Finding the biaxial strain in the (001) plane that gives MgAl2Se2S2 (I4_1md) a chosen minimum direct gap

For MgAl2Se2S2 (I4_1md), the question is which biaxial strain in the (001) plane brings the minimum direct gap to 1.61 eV within 0.02 eV. Calculations with PBEsol in VASP were used to find out. Only a fixed set of settings was available for the calculations, namely 0, +1.2, +2.4 and +3.6 %, so the answer has to be one of these.

The first run, at 0 %, gives 1.73 eV. The first run used the setting at one end of the available range, and the value it gave was too high. This meant that only the settings on one side of it were left to try, so the next run used +1.2 %, which gave 1.61 eV. This is within the tolerance, so the search ended here.